The search concerned Al2B4PN5 (Cm): at which pressure would its lattice parameter c be 8.2544 Å, within 0.0100 Å? It was carried out with rVV10 in the unnamed plane-wave code. No settings other than 0, 0.5, 1 and 1.5 GPa could be used for the runs.

The first run, at 0 GPa, gave 8.4644 Å. Because pressure usually shortens the lattice parameters, and the value up to this point was too high, 1 GPa was taken as the next setting. It yielded 8.3141 Å. By a linear estimate through the last two points, the target lay at about 1.40 GPa. At 1.5 GPa, the nearest setting that could be used, the result was 8.2577 Å. Since the value was within the tolerance, the search concluded, having required three runs in all.

The following table gathers all the runs in the order in which they were made.

\begin{tabular}{lr}
\hline
pressure (GPa) & c (Å) \\
\hline
0 & 8.4644 \\
1 & 8.3141 \\
1.5 & 8.2577 \\
\hline
\end{tabular}